**Searching crystals with the cubic perovskite structure for a chosen density of states near the Fermi level**

We looked among 9 crystals with the cubic perovskite structure for one whose density of states near the Fermi level came to 0.345 states/eV per atom, within 0.010 states/eV per atom, calculating one candidate after another with PBEsol in PySCF. Before these calculations, the crystal structures had been relaxed with r2SCAN. Before the search, the mean atomic mass was on hand for all candidates:

| candidate | mean atomic mass (u) |
|---|---|
| CaWO3 | 54.38 |
| SrSnS3 | 60.50 |
| TiPbS3 | 70.25 |
| TiPbSe3 | 98.40 |
| LaTiO3 | 46.95 |
| SrSnSe3 | 88.65 |
| KPdF3 | 40.50 |
| KPtF3 | 58.23 |
| LaFeO3 | 48.55 |

Previous calculations on crystals with the cubic perovskite structure had shown a tendency for the density of states near the Fermi level to be higher when the mean atomic mass was higher. That tendency guided which candidate came next.

1. First came KPtF3, and its density of states near the Fermi level turned out to be 0.254 states/eV per atom.
2. The result fell short, so a crystal with a higher mean atomic mass came next. TiPbS3, at 70.25 u, gave 0.341 states/eV per atom.

That was close enough to 0.345 states/eV per atom, so this crystal was the one the search had been looking for. It took two runs.